Sought: a crystal among 15 crystals of space group R3 with an effective hole mass of 2.6 mₑ, to within 0.1 mₑ. Calculations use GLLB-SC in GPAW, one candidate after another. The crystal structures were relaxed beforehand with PBE.

The table lists the minimum direct gap for each candidate, taken from earlier calculations.

```
candidate   minimum direct gap (eV)
NaLiTaNbO6                    5.644
Mg5ZnSe6                      4.229
ZnCd5Se6                      1.432
NaLiNb2O6                     5.644
Ag6BiSbSe6                    1.954
Li2TaAsO6                     5.134
Ga5InN6                       2.235
Li2HfWO6                      5.279
Hf3Si3N8                      4.877
ZnCdSn2O6                     2.908
Li2GeTeO6                     3.522
KLiTa2O6                      4.966
AlGaIn2O6                     4.038
GaIn2BiSe6                    1.585
Mg2ZrTiS6                     2.365
```

Earlier results for crystals of space group R3 show that those with a larger minimum direct gap mostly have a larger effective hole mass, and this guides the choice.

First up is Ga5InN6, with a result of 0.4 mₑ. Too low, so the search moves to a larger minimum direct gap. Hf3Si3N8, at 4.877 eV, gives 2.6 mₑ. It is therefore the crystal that was sought, and no further candidates need checking.